**Setting biaxial strain in the (001) plane for a target in-plane stress in NbC (rock salt)**

The question is at which biaxial strain in the (001) plane the in-plane stress of NbC (rock salt) reaches 10.9 GPa, within 1.0 GPa. Calculations with r2SCAN in the unnamed plane-wave code answer it. Each run must use one of the settings -1.6, -0.8, +0.8 and +1.6 %.

Run one is at -1.6 %. It gives -12.7 GPa.
It is known that more stretching needs more tensile stress. The value reached so far is too low. The next run therefore uses +0.8 %. Its result is 5.3 GPa.
Drawing a straight line through the last two results gives about +1.55 %. The closest setting available is +1.6 %. It yields 10.3 GPa.
This is close enough to the target. No further runs are needed.